# Setting the volume per atom of In6As4PN (Pmm2) through the biaxial strain in the (001) plane

This workflow searches for the biaxial strain in the (001) plane that brings the volume per atom of In6As4PN (Pmm2) to 26.4 Å³ (tolerance 0.1 Å³). Each run is a PBE calculation in CP2K. The workflow supports runs at the following settings only: -2.4, -1.2, 0, +1.2 and +2.4 %.

Starting at 0 % gives a value of 26.7 Å³. At this point the result is too high. It is known that stretching a crystal usually gives it more volume, so the search moves to −2.4 %, obtaining 26.1 Å³. The last two runs, joined by a straight line, point to about −1.2 %. Running at the nearest available setting, −1.2 %, gives 26.4 Å³. The result is close enough to 26.4 Å³, and the search stops here after three runs.